The question was at which strain along [001] under uniaxial stress the volume per atom of YN (rock salt) reached 14.693 Å³, within 0.010 Å³. We answered it with MS2 calculations in VASP. We could run the calculations at -0.75, 0, +0.75 and +1.5 % and at no other settings.

The first run was at −0.75 %. It gave 14.492 Å³. The current value was too low. The next step followed from the fact that stretching a crystal usually gives it more volume. We chose 0 %. It gave 14.557 Å³. From the last two runs, a straight line gave about +1.57 %. We took +1.5 %, the closest available. It gave 14.688 Å³. The result was close enough to the target of 14.693 Å³. The search ended after three runs.